The goal is to find the strain along [001] under uniaxial stress at which the volume per atom for La3Al2FeO9 (P4/mmm) comes to 11.39 Å³, within 0.02 Å³. I ran PBE calculations in VASP at several settings. Runs are limited to -3, -1.5, 0, +1.5 and +3 %, and no other settings are available.

At 0 %, the first calculation comes out at 11.18 Å³. The current value is too low, and stretching a crystal usually gives it more volume. That makes +1.5 % the sensible next step. It gave 11.26 Å³.

A straight line through the last two runs hits the target at about +3.9 %. The nearest setting available is +3 %, which gives 11.40 Å³. That's within the tolerance, so the search is done.